## The pressure at which GaIn2Se2S2 (P3m1) reaches a given density

The question here is what pressure brings the density of GaIn2Se2S2 (P3m1) to 5.59 g/cm³, within 0.04 g/cm³. Runs with r2SCAN+D3(BJ) in GPAW 26.7.0 are used to find it. The data set contains runs for 0, 2, 4 and 8 GPa, and for no other settings.

At 0 GPa, the first calculation gives 4.86 g/cm³.

We know that pressure raises the density. With the value so far too low, the next run is placed at 4 GPa. It gives 5.27 g/cm³.

A straight line through the last two runs reaches the target at about 7.1 GPa. The nearest available setting is 8 GPa, which gives 5.58 g/cm³.

This meets the target of 5.59 g/cm³ within the tolerance. The search took three runs in total.

The table below lists all of the runs described above, in the order in which they were made.

| pressure (GPa) | density (g/cm³) |
|---|---|
| 0 | 4.86 |
| 4 | 5.27 |
| 8 | 5.58 |